The biaxial strain in the (10-10) plane at which the in-plane stress of B6P (R-3m) reaches −10.594 GPa, within 1.000 GPa, was determined by calculations with PBEsol in Quantum ESPRESSO 7.5. Runs can only be carried out at the following settings: -2, -1, +1 and +2 %.

A first run was made at +2 % and gave 9.146 GPa.

It is known that more stretching needs more tensile stress. With the current value too high, the search was therefore moved to +1 %, where 4.719 GPa was found.

The last two runs, joined by a straight line, reach the target at about −2.5 %. The run at −2 %, the nearest available setting, gave −10.205 GPa.

With this result the target of −10.594 GPa is reached within the tolerance, and the search was ended after three runs.